Selection of a crystal by density of states near the Fermi level from films that contain germanium

Which of 12 films that contain germanium had a density of states near the Fermi level of 0.498 states/eV per atom, to within 0.040 states/eV per atom, was determined by calculating one candidate at a time with PBEsol in GPAW. Values of the mean nearest-neighbour distance, taken from earlier calculations, were available for all candidates and are listed below.

```
candidate       crystal structure    film  mean nearest-neighbour distance (Å)
SrPtGe3(100)                 I4mm   9.0 Å                               2.6303
PtGe2(001)                   Pnnm   5.8 Å                               2.4251
ScAuGe(10-10)              P6_3mc   3.7 Å                               2.6315
SnGeSiC(11-20)                R3m   9.3 Å                               2.0586
Ni2SiGe(010)               Pmn2_1  15.8 Å                               2.3014
Si3Ge4C(010)                   Cm   5.6 Å                               2.1524
GeP3(10-11)                  R-3m  10.3 Å                               2.2836
Ti2SiGe(100)                 C2/m   4.4 Å                               2.6097
CdCuGe(010)                  Ima2  12.7 Å                               2.6069
Ge3C(10-10)                P6_3mc   9.3 Å                               2.1063
CeCu2Ge2(100)              I4/mmm   4.1 Å                               2.5215
W2Si3Ge(010)                 Amm2   6.9 Å                               2.5361
```

The choice of candidates followed earlier results for films that contain germanium, in which a larger mean nearest-neighbour distance mostly came with a higher density of states near the Fermi level. The search started with CeCu2Ge2(100), for which the result was 1.861 states/eV per atom. The result exceeded the target, and SnGeSiC(11-20), whose mean nearest-neighbour distance was 2.0586 Å, was chosen for its smaller mean nearest-neighbour distance. It gave 0.266 states/eV per atom. The linear estimate from the last two results pointed to a mean nearest-neighbour distance of about 2.1259 Å, and Ge3C(10-10), whose mean nearest-neighbour distance was 2.1063 Å, came closest of the remaining crystals. It gave 0.312 states/eV per atom. From the last two results, a straight line gave a mean nearest-neighbour distance of roughly 2.2992 Å for the target. Ni2SiGe(010), with 2.3014 Å, was nearest among those left and gave 0.437 states/eV per atom. A linear estimate through the last two results suggested a mean nearest-neighbour distance near 2.3966 Å. The nearest remaining candidate, PtGe2(001) at 2.4251 Å, yielded 0.507 states/eV per atom. The result matched the target of 0.498 states/eV per atom within the tolerance, so this crystal was the one sought.